# The Young's modulus of crystals of space group R-3m and a search for a chosen value

Among 9 crystals of space group R-3m, I searched for the one whose Young's modulus is 106 GPa, with a tolerance of 6 GPa. I calculated the Young's modulus for each candidate in turn using MACE-MPA-0 in MACE 0.3.16. Earlier calculations give the mean nearest-neighbour distance for every candidate. I list them below.

```
candidate,mean nearest-neighbour distance (Å)
BaMgSe2,2.97
GaAuS2,2.36
Al3In2N5,2.14
Sb,2.93
CoNi4Si10,2.33
Sc2Ni3S2,2.34
ScMnIn2Ni4,2.61
LuSiO,2.25
CoCu3,2.53
```

Among crystals of space group R-3m, a larger mean nearest-neighbour distance mostly goes with a lower Young's modulus, according to earlier results. This helped me decide which candidate to try. The first candidate I calculated was Al3In2N5, and its Young's modulus came out as 327 GPa. This was too high, so I chose a crystal with a larger mean nearest-neighbour distance next: Sb, whose mean nearest-neighbour distance is 2.93 Å. It gave 40 GPa. To bring the result up, I went to ScMnIn2Ni4, which has a smaller mean nearest-neighbour distance (2.61 Å). Its result was 104 GPa. This crystal is the one I was looking for, so the search ended there.